Among 9 crystals of space group Cc, we look for one with an effective hole mass of 0.49 mₑ within 0.07 mₑ. r2SCAN calculations in VASP handle one candidate after the other. Earlier calculations supply these values of the band gap for the candidates:

| candidate | band gap (eV) |
|---|---|
| Na4GeO3 | 2.260 |
| Na4SnO3 | 2.137 |
| ZnInSiN3 | 1.983 |
| AlGaInSb3 | 0.754 |
| AlAgSeS | 2.113 |
| Na4PbO3 | 2.427 |
| SiGeSnTe6 | 0.529 |
| Si2Ge3Sn | 0.637 |
| AlAuSeS | 1.881 |

This trend holds for crystals of space group Cc in earlier results: as the band gap gets larger, the effective hole mass mostly gets larger. It guides which candidate comes next.

The first candidate is Na4SnO3, with an effective hole mass of 1.95 mₑ. Too high, so we choose Si2Ge3Sn, whose band gap is smaller at 0.637 eV. Its result is 0.12 mₑ. The last two results, joined by a straight line, point to a band gap of about 0.940 eV. Of the candidates left, AlGaInSb3 lies closest with 0.754 eV. It gives 0.10 mₑ. The rule of thumb fails for AlGaInSb3, whose result moves away from the target. Other factors besides the band gap matter. To raise the value, the next candidate is AlAuSeS, with a larger band gap of 1.881 eV. It gives 0.44 mₑ. This meets the target: AlAuSeS gives 0.44 mₑ.